# Finding a crystal with the wanted electron affinity among films that contain oxygen

This search covers 15 films that contain oxygen. The goal is an electron affinity of 4.530 eV within 0.100 eV, and we calculate candidates one at a time using PBEsol in SIESTA 5.4.2. All calculations start from structures relaxed with r2SCAN.

Earlier calculations give the band gap of each candidate, listed below.

```
candidate         crystal structure    film  band gap (eV)
TaInO4(001)                    P2/c   7.8 Å          2.521
ZrSiO4(110)                I4_1/amd   7.0 Å          3.990
AgReO4(001)                  I4_1/a   8.5 Å          1.970
ZrHfO4(010)                      Pc  15.1 Å          3.478
LaLuO3(11-20)                  P3m1   5.6 Å          2.940
LuVO4(001)                   I4_1/a  11.0 Å          2.522
ZrSeO(100)                   P4/nmm   7.3 Å          1.201
ZrSiGe2O8(010)                 Cmmm   9.6 Å          1.715
Cu2O(111)                     Pn-3m  12.1 Å          0.474
Mg5ZnO6(100)                   C2/m  19.0 Å          3.462
ScAl2GaO6(10-10)              P-3m1  10.9 Å          2.466
SiO2(010)                        Cc   4.4 Å          5.666
ScInO3(11-20)                  P3m1   8.4 Å          2.099
Sc2O3(0001)                    R-3c   7.2 Å          4.770
Ta2O5(001)                     C2/c   5.4 Å          2.694
```

Past results for films that contain oxygen point the way: a larger band gap has mostly come with a smaller electron affinity, and the choice follows from that.

We start with LuVO4(001), which gives an electron affinity of 4.722 eV. Being too high, this points towards a larger band gap. The candidate Ta2O5(001), with a band gap of 2.694 eV, gives 4.580 eV. That fits the target of 4.530 eV, so this crystal is the answer.